For InN (wurtzite), which biaxial strain in the (0001) plane brings the volume per atom to 16.116 Å³, within 0.010 Å³? Each trial is a PBE+D3 calculation in CP2K 2026.2. The available settings are 0, +0.5, +1 and +1.5 %. There are no runs at any other setting.

The first calculation, at 0 %, yields 16.015 Å³.

The value so far is too low. Since stretching a crystal usually gives it more volume, the next setting to try is +1 %, on the side that this points to. It gives 16.214 Å³.

On a straight line through the last two results, the target sits at about +0.51 %. At +0.5 %, the nearest setting, we get 16.115 Å³.

This lies within the tolerance of the target, and the search is done.